PBEsol calculations in GPAW locate the biaxial strain in the (0001) plane that gives MgZnPI (P3m1) a volume per atom of 27.594 Å³, within 0.060 Å³. The available runs cover -0.8, 0, +0.8 and +1.6 % and no settings in between.

A first calculation at 0 % returns 27.801 Å³.

The current result is too high, and stretching a crystal usually gives it more volume. The search therefore tries −0.8 % next and obtains 27.479 Å³.

The search ends without a match. Settings −0.8 % and 0 % are neighbours and bracket the target of 27.594 Å³, yet both results fall outside the tolerance. Setting −0.8 % comes closest with 27.479 Å³. Linear interpolation between the two places the target at about −0.51 %.